I want to find the biaxial strain in the (001) plane at which MgZnCu (Imma) has a volume per atom of 14.90 Å³, within 0.03 Å³. For this I use PBEsol in VASP. The runs I have available cover -1.6, -0.8, 0, +0.8 and +1.6 % and nothing in between.

I begin at 0 %, which gives 14.73 Å³. I have a value that is too low. Because stretching a crystal usually gives it more volume, the next setting to try is +0.8 %, and it yields 14.88 Å³. This is close enough to the target of 14.90 Å³, and the search ends after two runs.